This search concerns AlIn6As2P5 (R3m): which biaxial strain in the (0001) plane gives a mean nearest-neighbour distance of 2.5520 Å, within 0.0020 Å? Each run is a GFN1-xTB calculation in tblite 0.8.0. Only the settings -1.5, 0, +1.5 and +3 % are available, so the search is limited to these values.

First setting: 0 %. Result: 2.5477 Å. The value so far is too low. Since stretching a crystal usually moves its atoms apart, we move to +3 %, which gives 2.5608 Å. The linear estimate from the last two runs puts the target near +1.0 %. We run at +1.5 %, the closest setting available, and get 2.5554 Å. We end the search without a match. The neighbouring settings 0 % and +1.5 % bracket the target of 2.5520 Å, yet both miss the tolerance. +1.5 % comes closest, giving 2.5554 Å, and a linear estimate puts the target at about +0.8 %.